BP (zinc blende): pressure required for a given lattice parameter a

For BP (zinc blende), the lattice parameter a is to be brought to 4.38 Å, within 0.01 Å, by choice of pressure. Each run is a calculation with PBEsol in VASP. Only the following settings are available for calculation: 0, 5, 10 and 20 GPa.

Starting at 10 GPa gives 4.44 Å.

The current result is too high. It is known that pressure usually shortens the lattice parameters. The search therefore moves to 20 GPa, which yields 4.38 Å. The result lies within the tolerance, and the search stops here, after two runs.